We calculate the volume per atom of 13 crystals that contain manganese with PBEsol in the unnamed plane-wave code, one candidate at a time, until one comes within 0.70 Å³ of 22.74 Å³. To guide the choice, here is the known mean atomic mass of each candidate.

| candidate | structure | mean atomic mass (u) |
|---|---|---|
| MnCoC2O6 | R-3 | 23 |
| Mn5Ni4Pt | P4/mmm | 70 |
| MnCrBi2 | Pnnm | 131 |
| Mn3Ga | P6_3/mmc | 59 |
| Mn2Co4WMoP4 | Pm | 62 |
| BaMn2Pb2 | I4/mmm | 132 |
| KMnAgCl6 | P312 | 46 |
| Mn3ZnGe2 | P6/mmm | 63 |
| MnO | P4_2/mmc | 35 |
| Mn2ZnNi | P4/mmm | 58 |
| Mn2NiS4 | C2/m | 42 |
| Gd2MnCoPb2 | P-4m2 | 140 |
| Mn2O3 | R-3c | 32 |

For crystals that contain manganese, earlier calculations suggest that mean atomic mass and volume per atom tend to rise together. The choice of the next candidate follows this trend.

The first candidate is MnCrBi2, and its volume per atom comes out at 21.51 Å³. Below target. Going to a higher mean atomic mass, we calculate Gd2MnCoPb2 (140 u) and get 22.63 Å³. Since the value is within the tolerance, this is the crystal the search was meant to find.